# Finding the pressure at which Zn2SeS (P3m1) has the desired mean nearest-neighbour distance

This search concerns Zn2SeS (P3m1): which pressure brings its mean nearest-neighbour distance to 2.364 Å, within 0.002 Å? Each run is a calculation with PBE in the unnamed plane-wave code. The runs are restricted to the settings 0, 1, 2 and 3 GPa. Intermediate values cannot be computed.

The initial run at 0 GPa gives a value of 2.398 Å. As pressure usually brings the atoms closer together, and the present result is too high, the setting 2 GPa lies on the appropriate side. Its run gives 2.375 Å. From a straight line through the last two points, about 3.0 GPa is expected to meet the target. The nearest setting is 3 GPa, and it gives 2.365 Å. The target is 2.364 Å, and this result falls within the tolerance. The search ends after three runs.